Searching crystals that contain germanium for a target band gap

Among 13 crystals that contain germanium, we look for a band gap of 0.870 eV, within 0.030 eV. One candidate at a time, LDA (VWN) calculations in FLEUR give the band gap. A relaxation with rVV10 provides the crystal structures for these calculations. For each candidate we already know the mean atomic mass, as listed below.

```
candidate    structure  mean atomic mass (u)
Sc2Ge2Se2S3       P3m1                    54
In3Ge2            R-3m                    98
Sc2Ge2Se3S2      P-3m1                    60
GePbSe2            R3m                   109
GeBiSb3S7         P3m1                    73
Ge2Sn3            R-3m                   100
In2GeSb2Te7       P3m1                   120
V2Ge2Te5         P-3m1                    98
Sc2Ge2Te5        P-3m1                    97
Y2Ge2Te5         P-3m1                   107
Ge2SeS          Pmc2_1                    64
Ga2Ge2Te5        P-3m1                   103
Ga3Ge2            R-3m                    71
```

Earlier results for crystals that contain germanium suggest a rule of thumb. If the mean atomic mass is higher, the band gap is mostly smaller, and this steers the search. The first candidate is Sc2Ge2Se3S2, and its band gap comes out as 0.773 eV. This is too low, so we move to a crystal with a lower mean atomic mass: Sc2Ge2Se2S3, with 54 u. It gives 0.872 eV. The search therefore ends with this crystal as the one we are looking for.